The volume per atom of ScInN2 (Pmm2) depends on the share of In replaced by Al, and the task is to find the setting at which it equals 9.89 Å³ within 0.10 Å³. All calculations use PBEsol in VASP 6.6.1. It should be kept in mind that the runs are restricted to the settings 0, 33.3, 66.7 and 100 %.

As a starting point, a run at 0 % yields 11.91 Å³.

With the first run at an extreme setting and its value too high, all remaining choices lay on one side. Of these, 66.7 % was taken next. Its result was 10.55 Å³.

By a linear estimate from the two most recent runs, the target lies at about 99 %. The calculation at the nearest available setting, 100 %, gives 9.85 Å³.

This result lies close enough to the target, so no further runs are needed.